Our question is which of 9 crystals of space group Pmn2_1 has a volume per atom of 13.5 Å³, allowing a tolerance of 0.2 Å³. We calculate the volume per atom with PBE+U in VASP, one candidate after another. To guide the search, we use the mean atomic mass, which is already known for every candidate and is listed in the following table.

| candidate | mean atomic mass (u) |
|---|---|
| SnSiO4 | 35.13 |
| NaNbV3O9 | 29.48 |
| CaYCr2O6 | 32.90 |
| EuB4O7 | 25.60 |
| CrTlF5 | 50.20 |
| Na3Li2VO4 | 19.78 |
| LiYCr2O6 | 29.58 |
| VCrAgO5 | 36.35 |
| MnB4O7 | 17.51 |

To choose among the candidates, we rely on earlier results for crystals of space group Pmn2_1. In those, a higher mean atomic mass has mostly been accompanied by a larger volume per atom.

For EuB4O7, the first candidate, the result is 8.7 Å³. That falls short of the target, so we move to a higher mean atomic mass and calculate VCrAgO5 (36.35 u). The result is 13.5 Å³. Since this result falls within the tolerance, we have found the crystal that matches 13.5 Å³, after two runs.